Pressure as a control on the lattice parameter c of CuAgCl2 (R-3m)

We ask at which pressure the lattice parameter c of CuAgCl2 (R-3m) reaches 19.553 Å, within 0.020 Å, and answer this with calculations using PBEsol in VASP 6.6.1. Runs are available at 0, 4, 8, 12 and 16 GPa and at no other settings.

A first run at 4 GPa returns 19.218 Å. This is too low, and a single run does not show which way to go, so a second run follows at 0 GPa. It gives 19.161 Å.

The step takes us away from the target, so the next run goes the opposite way, to 8 GPa, and yields 19.346 Å. The linear estimate from the last two runs points to about 17.0 GPa. We run the nearest available setting, 16 GPa, and obtain 19.548 Å. This meets the target of 19.553 Å within the tolerance, so no further runs are needed.